At which pressure does the volume per atom of WPI (P-6m2) reach 18.175 Å³, within 0.070 Å³? Calculations with PBE+D3(BJ) in GPAW 26.7.0 are used to find out. Calculations are available only at 0, 2, 4 and 8 GPa.

A first calculation at 0 GPa yields 19.682 Å³. So far the result is too high. It is known that pressure lowers the volume per atom. The search therefore moves to 2 GPa, which gives 19.233 Å³. A straight line through the last two runs reaches the target at about 6.7 GPa. The nearest available setting is 8 GPa, which gives 18.220 Å³. The target was 18.175 Å³. This result is within the tolerance, so no further run is needed.